Which of 8 crystals of space group C2/c that contain oxygen has a minimum direct gap of 4.869 eV, within 0.080 eV? We calculated the minimum direct gap with PBE in CP2K, one candidate at a time. The crystal structures had previously been relaxed with r2SCAN. Below, each candidate is listed together with its known mean atomic mass.

```
candidate  mean atomic mass (u)
ScAlO3                     24.0
NaMgAlO3                   20.4
Si2GeO6                    25.0
Si2SnO6                    30.1
Al2SiO5                    20.3
TiSi2O6                    22.2
Al2Si2O7                   20.2
MgSiO3                     20.1
```

Earlier results for crystals of space group C2/c that contain oxygen show that those with a higher mean atomic mass mostly have a smaller minimum direct gap. This trend was used to guide the choice among the candidates.

We began with ScAlO3, for which the minimum direct gap is 3.984 eV. Since the result is too low, NaMgAlO3, whose mean atomic mass is lower at 20.4 u, was calculated next, giving 2.687 eV. The result for NaMgAlO3 runs counter to the rule of thumb, and the mean atomic mass therefore cannot be the only consideration. With the value below the target, the search moved to MgSiO3, a crystal with a lower mean atomic mass (20.1 u), which gives 4.897 eV. This crystal thus satisfies the target of 4.869 eV within the tolerance and is the one sought.